Ni3Cu3Sn2 (R-3m): setting the volume per atom through the choice of pressure

The question is at which pressure the volume per atom of Ni3Cu3Sn2 (R-3m) reaches 13.5 Å³, within 0.1 Å³. I approached it with PET-OMat-S calculations in UPET 0.3.1. No settings other than 0, 5, 10 and 15 GPa can be used for the runs.

At 0 GPa, the calculation gives 13.7 Å³. Because pressure lowers the volume per atom, and the current value is too high, the appropriate next step is 5 GPa. The run there gives 13.2 Å³. Between 0 GPa and 5 GPa, two adjacent settings, the result passes the target of 13.5 Å³, but neither lies within the tolerance. The search therefore concludes without a match. The nearest result is that of 0 GPa, at 13.7 Å³, and a straight line between the two results suggests the target would be reached at approximately 2.0 GPa.